Selection of selenium-doped crystals with a given change in volume per atom

We search 10 selenium-doped crystals for a change in volume per atom of 2.81 %, within 0.20 %, calculating one candidate at a time with MACE-MPA-0 in MACE.

The table below lists the distance to the site's neighbours of each candidate from earlier calculations.

```
candidate   crystal structure                      defect  mean distance to neighbours (Å)
Li3BrCl2                 Immm  Se-doped, cell of 30 atoms                           2.6257
BN                   wurtzite  Se-doped, cell of 48 atoms                           1.7952
Si2GeN4                    Cc  Se-doped, cell of 28 atoms                           2.2615
Zr2Hf2CN3                 R3m  Se-doped, cell of 32 atoms                           2.5257
Ca2Be4As3P                 Cm  Se-doped, cell of 50 atoms                           2.4708
GaInP2                     Cm  Se-doped, cell of 36 atoms                           2.5398
CdHgS2                 Pna2_1  Se-doped, cell of 32 atoms                           2.6808
BaSrCl2F2                Imma  Se-doped, cell of 24 atoms                           3.2904
MgCd3S4                 P-43m  Se-doped, cell of 32 atoms                           2.6437
Bi2TeO2                I4/mmm  Se-doped, cell of 25 atoms                           3.7259
```

Among selenium-doped crystals, a larger distance to the site's neighbours has mostly gone with a smaller change in volume per atom in earlier results, and the search uses this as a guide. A first calculation for Se-doped Zr2Hf2CN3 gives 3.62 %. Being above the target, this calls for a larger distance to the site's neighbours. Se-doped CdHgS2, at 2.6808 Å, gives 0.84 %. A straight line through the last two results puts the target at a distance to the site's neighbours of about 2.5709 Å. Of the remaining candidates, Se-doped GaInP2 comes nearest (2.5398 Å) and gives 1.04 %. After three runs, the search was closed without finding the sought crystal. The results indicate that a match requires distance to the site's neighbours from 2.5257 Å to 2.5398 Å. None of the candidates not yet computed lies within these bounds. The best result was 3.62 %, obtained for Se-doped Zr2Hf2CN3.